# Identifying a crystal with a target shear modulus among crystals of the NiAs type

The task was to identify which of 13 crystals of the NiAs type has a shear modulus of 179.3 GPa within 5.0 GPa. The shear modulus was computed successively for individual candidates with MACE-MPA-0 in MACE 0.3.16. Earlier calculations provide the mean nearest-neighbour distance for all candidates, as summarised below.

```
candidate  mean nearest-neighbour distance (Å)
NiSe                                    2.5086
PtBi                                    2.8513
CdTe                                    3.0742
NbSe                                    2.6415
PaN                                     2.4968
ZrN                                     2.3081
CoRu                                    2.5771
SiGe                                    2.6390
TiN                                     2.1148
GaAs                                    2.6930
NiGe                                    2.4428
AlRu                                    2.5556
PtPb                                    2.8348
```

The choice of candidates was guided by earlier results for crystals of the NiAs type, in which a larger mean nearest-neighbour distance mostly goes with a lower shear modulus.

The calculation for SiGe, taken first, gives 21.5 GPa.

As the result falls short of the target, we turned to a crystal with a smaller mean nearest-neighbour distance, namely TiN (2.1148 Å), which yields 181.3 GPa.

This agrees with the target of 179.3 GPa within the tolerance, so this crystal is the one sought, identified after two runs.